### Finding the share of Te replaced by Se that gives TaMoTe4 (single layer) the lattice parameter b we want

The question was at which share of Te replaced by Se the lattice parameter b of TaMoTe4 (single layer) reaches 5.98 Å, within 0.02 Å. I answered it with PBEsol calculations in VASP. Only 0, 25, 50, 75 and 100 % are available as settings for these runs.

First I tried 100 % and got 5.82 Å. After the first result came back too low at an end of the range, the search could only go one way. 75 % was next in line and returned 5.91 Å. A linear estimate from the last two runs gives about 56 %. Running at 50 %, the nearest setting available, gave 5.98 Å. That was close enough, so the search ended after three runs.

For reference, here are all of these runs in a table, in the order they were done.

```
share replaced (%)  b (Å)
100                  5.82
75                   5.91
50                   5.98
```